## Finding among crystals of space group Cm a crystal with a given density

To find which of 14 crystals of space group Cm reaches a density of 6.6 g/cm³ within 0.2 g/cm³, the candidates are calculated in turn with PBEsol in GPAW.

The candidates are listed below together with their mean atomic mass, which does not need to be calculated.

| candidate | mean atomic mass (u) |
|---|---|
| Si4GeSn2C | 54 |
| MoTeN3F3 | 40 |
| Ge4SnS5 | 57 |
| Si7C | 26 |
| YSc4InN6 | 39 |
| Si5GeSnC | 43 |
| RbKY2Cd2As4 | 83 |
| TiSiN2O | 24 |
| Pt2Te3Se | 142 |
| Ca2MgCd3Sb4 | 93 |
| Al5As3P2 | 42 |
| MgZn2CdO4 | 41 |
| LiBSe2 | 44 |
| Al3NiAg3 | 66 |

Previous results for crystals of space group Cm point to a common trend, in which candidates with a higher mean atomic mass mostly have a higher density. This trend is used to pick the next candidate.

For the first candidate, MoTeN3F3, the calculation gives 3.2 g/cm³.

Since the value is too low, a candidate with a higher mean atomic mass is chosen next. This is Ca2MgCd3Sb4, whose mean atomic mass is 93 u, and its result is 5.6 g/cm³.

The last result falls short of the target, so Pt2Te3Se is calculated next, with a higher mean atomic mass of 142 u. It gives 10.2 g/cm³.

The search ends here without a match. Judging by the results so far and the rule that guided the search, the wanted crystal should have a mean atomic mass between 93 u and 142 u, yet none of the untried candidates falls in that range. The closest result came from Ca2MgCd3Sb4, at 5.6 g/cm³.